The task is to find which of 11 crystals of space group Amm2 has a volume per atom of 11.25 Å³, within 0.50 Å³. The volume per atom is computed with PBE in VASP 6.6.1, one candidate at a time.

The candidates and their known mean atomic mass are listed below.

```
candidate   mean atomic mass (u)
La2IrSn4                  134.98
Zr2HfTiO8                  44.73
TiMoSi4                    42.69
Fe2Co2NiPt                 80.55
Au4SiPbP4                 114.71
SrZr2PbO6                  57.33
Ca2HfSnO6                  47.34
Cr6BC3                     35.88
Al3B5C                     16.33
NbPb2BiO6                  81.23
Sr2TiPbO6                  52.63
```

We rely on a trend seen earlier for crystals of space group Amm2: where the mean atomic mass is higher, the volume per atom is mostly larger as well. This helps decide which candidate comes next.

1. Starting with SrZr2PbO6, we obtain 14.82 Å³.
2. That is above the target, so the next candidate should have a lower mean atomic mass: Cr6BC3, whose mean atomic mass is 35.88 u. It gives 9.07 Å³.
3. According to a straight line through the two most recent results, the target corresponds to a mean atomic mass of about 44.01 u. The candidate closest to this value is Zr2HfTiO8, with 44.73 u, and it produces 11.16 Å³.

The calculation for Zr2HfTiO8 gives 11.16 Å³, which meets the target. We stop here after three runs.